Pressure as a means of setting the mean nearest-neighbour distance of B2SbAs (R3m)

The following runs, performed with LDA in Quantum ESPRESSO, seek the pressure that brings the mean nearest-neighbour distance of B2SbAs (R3m) to 2.0621 Å, with a tolerance of 0.0020 Å. Calculations are available only at the following settings: 0, 2, 4 and 8 GPa.

The first run, at 0 GPa, gives 2.1018 Å. So far the result is too high. It is known that pressure usually brings the atoms closer together. The search therefore moves to 4 GPa, which yields 2.0813 Å.

A straight line through the last two runs reaches the target at about 7.7 GPa. The nearest available setting is 8 GPa, which gives 2.0630 Å. With this result inside the tolerance, the search is complete after three runs.

The table that follows gathers all of the runs described above, in their original order.

```
pressure (GPa)  mean nearest-neighbour distance (Å)
0                                            2.1018
4                                            2.0813
8                                            2.0630
```